The goal is a mean nearest-neighbour distance of 2.43 Å, within 0.02 Å, among 12 crystals that contain selenium. The candidates are calculated one by one with r2SCAN+D3(BJ) in VASP. Each candidate's mean atomic mass is known in advance, as shown in the following table.

\begin{tabular}{lrr}
\hline
candidate & structure & mean atomic mass (u) \\
\hline
WMo2Se6 & Cm & 94.4 \\
Al2TeSe & P-6m2 & 65.1 \\
BiSe & P-3m1 & 144.0 \\
HfTiSe2S2 & P2/m & 74.7 \\
Ga8Te3Se5 & P3m1 & 83.5 \\
Bi6Te3Se4S2 & C2/m & 134.4 \\
ZrHfSe4 & P2/m & 97.6 \\
TaNb3Se8 & R3m & 91.0 \\
MgTiSe3 & P4mm & 61.8 \\
MoTeSe & P-6m2 & 100.8 \\
ZrSeS & P2\_1/m & 67.4 \\
WMoSe2S2 & Pm & 83.6 \\
\hline
\end{tabular}

To pick candidates, we rely on what earlier results for crystals that contain selenium show: those with a higher mean atomic mass mostly also have a larger mean nearest-neighbour distance. A first calculation for HfTiSe2S2 gives a mean nearest-neighbour distance of 2.50 Å. That is too high, so a crystal with a lower mean atomic mass is next: MgTiSe3, whose mean atomic mass is 61.8 u. It gives 2.44 Å. This crystal therefore fulfils the search, which ends after two runs.